**Finding the strain along [0001] under uniaxial stress that gives Li4TaNb2BiO12 (R3) a chosen minimum direct gap**

Which strain along [0001] under uniaxial stress gives Li4TaNb2BiO12 (R3) a minimum direct gap of 4.48 eV? A deviation of up to 0.01 eV is accepted. The minimum direct gap is calculated with PBE0@PBE in GPAW. PBEsol was used for the relaxation that preceded these calculations. Runs are possible only at -3, -1.5, 0, +1.5 and +3 %.

The first setting tried is 0 %. It yields 4.43 eV. The result lies below the target. Which way to move is not yet clear, so a second run follows at -1.5 %. It gives 4.50 eV. -1.5 % and 0 % are neighbours, and the target of 4.48 eV falls between their results. Neither is close enough. The better of the two is -1.5 %, at 4.50 eV. Between them, a straight line crosses 4.48 eV at about -1.1 %.